Goal: find the biaxial strain in the (001) plane at which Si3Ge3N8 (Imm2) has an in-plane stress of 4.76 GPa within 1.00 GPa, using PET-OMAD-S calculations in UPET. At settings other than -2, -1, +1 and +2 %, no runs can be done.

Starting at -2 % yields -10.40 GPa. It is known that more stretching needs more tensile stress. With the current value too low, that points to +1 %, and the run there gives 4.91 GPa.

This falls within the tolerance, so the search for 4.76 GPa ends with two runs. Between the runs, an interpolation places exactly 4.76 GPa at about +0.97 %.